The aim of this series is to determine at which strain along [110] under uniaxial stress the volume per atom of Al2SbAs (P-4m2) reaches 26.08 Å³, within 0.02 Å³. Calculations with PBEsol in Quantum ESPRESSO 7.5 are used to answer this. Only the settings -2, -1, 0, +1 and +2 % are open to calculation in the present work.

The initial run was made at 0 % and produced 25.90 Å³. It is established that stretching a crystal usually gives it more volume. Given that the value so far is too low, the next setting to examine is +1 %, and its result is 25.99 Å³. A straight line through the last two runs reaches the target at about +2.0 %. The nearest available setting is +2 %, which gave 26.08 Å³. The result is within the tolerance, so no further runs are required.

All of the runs discussed in this section are collected below in chronological order.

| strain (%) | volume per atom (Å³) |
|---|---|
| 0 | 25.90 |
| 1 | 25.99 |
| 2 | 26.08 |